The aim is to find the strain along [1-100] under uniaxial stress at which AlAgS2 (P3m1) has a volume per atom of 17.839 Å³, within 0.010 Å³. The runs use AM05 in VASP. The possible settings are -1, 0, +1 and +2 %. Values between them were not calculated.

The first run, at 0 %, gives 17.923 Å³. The last result was too high. In general, stretching a crystal usually gives it more volume. This led to -1 % as the next setting, with a result of 17.833 Å³. The result lies within the tolerance. No further runs were needed. Interpolation between the runs gives exactly 17.839 Å³ at about -0.93 %.